### Crystals of three elements: locating a crystal by its entropy at 298 K

Question: which of 13 crystals of three elements has an entropy at 298 K of 33 J/(K·mol of atoms), within 1 J/(K·mol of atoms)? Entropy at 298 K was calculated one candidate at a time with PET-OMAD-S in UPET. The mean nearest-neighbour distance of each candidate is known from earlier calculations:

```json
[
  {"candidate": "Zr2TiN3 (I4/mmm)", "mean nearest-neighbour distance (Å)": 2.1718},
  {"candidate": "Li2HgI4 (P-42m)", "mean nearest-neighbour distance (Å)": 2.7462},
  {"candidate": "AlIn3P4 (P-43m)", "mean nearest-neighbour distance (Å)": 2.4455},
  {"candidate": "TaW2Mo (F-43m)", "mean nearest-neighbour distance (Å)": 2.7489},
  {"candidate": "HgAs2O6 (P-31m)", "mean nearest-neighbour distance (Å)": 1.9239},
  {"candidate": "TiNbRu6 (P4/mmm)", "mean nearest-neighbour distance (Å)": 2.6889},
  {"candidate": "ZrInNi2 (Heusler)", "mean nearest-neighbour distance (Å)": 2.6981},
  {"candidate": "Hf4CN3 (Pm-3m)", "mean nearest-neighbour distance (Å)": 2.2617},
  {"candidate": "Pb3Te2S (P-3m1)", "mean nearest-neighbour distance (Å)": 3.0976},
  {"candidate": "Li2InPd (F-43m)", "mean nearest-neighbour distance (Å)": 2.7334},
  {"candidate": "ZnGa2S4 (I-4)", "mean nearest-neighbour distance (Å)": 2.2910},
  {"candidate": "Cd2SeS (P3m1)", "mean nearest-neighbour distance (Å)": 2.5526},
  {"candidate": "MgScB4 (Pmmm)", "mean nearest-neighbour distance (Å)": 2.0146}
]
```

Previous results for crystals of three elements say that a larger mean nearest-neighbour distance mostly means a higher entropy at 298 K, at least within this group. The search relies on that.

1. Li2InPd first: 31 J/(K·mol of atoms).
2. Too low, so next a crystal with a larger mean nearest-neighbour distance: TaW2Mo (2.7489 Å), which gives 33 J/(K·mol of atoms).

That is close enough to 33 J/(K·mol of atoms) to be within the tolerance, so this crystal is the one sought.